## Selection from crystals of the Cu3Au type by bulk modulus

One candidate at a time, the bulk modulus of 10 crystals of the Cu3Au type is calculated with LDA in GPAW until one comes to 190 GPa, within 5 GPa.

Previously calculated mean nearest-neighbour distance for each candidate:

| candidate | mean nearest-neighbour distance (Å) |
|---|---|
| YPd3 | 2.839 |
| LaBi3 | 3.461 |
| ScPd3 | 2.759 |
| CuAu3 | 2.801 |
| InAg3 | 2.888 |
| LaPd3 | 2.912 |
| Zn3Sn | 2.865 |
| CdAu3 | 2.895 |
| VRh3 | 2.640 |
| YAu3 | 3.002 |

The choice follows a trend seen in earlier results for crystals of the Cu3Au type: where the mean nearest-neighbour distance is larger, the bulk modulus is mostly lower. First calculated: YPd3, at 162 GPa. This is too low, so the next candidate has a smaller mean nearest-neighbour distance: ScPd3, with 2.759 Å. It gives 187 GPa. This crystal meets the criterion, so no further candidates are checked.